Among 11 elemental crystals, one is sought whose elastic constant C11 equals 217.96 GPa to within 8.00 GPa. Calculations with PET-OMat-S in UPET 0.3.1 are made for a single candidate at a time.

The mean nearest-neighbour distance of each candidate is known from earlier calculations and is listed below.

| candidate | structure | mean nearest-neighbour distance (Å) |
|---|---|---|
| Rb | bcc | 4.894 |
| Sc | hcp | 3.209 |
| Ge | fcc | 3.012 |
| In | bcc | 3.300 |
| Ca | I4/mmm | 3.796 |
| W | bcc | 2.759 |
| Pd | hcp | 2.775 |
| Ti | fcc | 2.899 |
| Te | P3_221 | 2.885 |
| Hf | hcp | 3.132 |
| Sb | fcc | 3.384 |

Earlier results for elemental crystals show that those with a larger mean nearest-neighbour distance mostly have a lower elastic constant C11, and this guides the choice of candidates.

Starting with Ca gives an elastic constant C11 of 12.62 GPa.

The result lies below the target. The next choice, Te, has a smaller mean nearest-neighbour distance of 2.885 Å and gives 32.24 GPa.

The value falls short of the target, so the next candidate should have a smaller mean nearest-neighbour distance. W, at 2.759 Å, gives 490.42 GPa.

With the value above the target, a candidate with a larger mean nearest-neighbour distance is needed, and Pd (2.775 Å) gives 212.52 GPa.

With this the search is complete after four runs: this is the crystal required.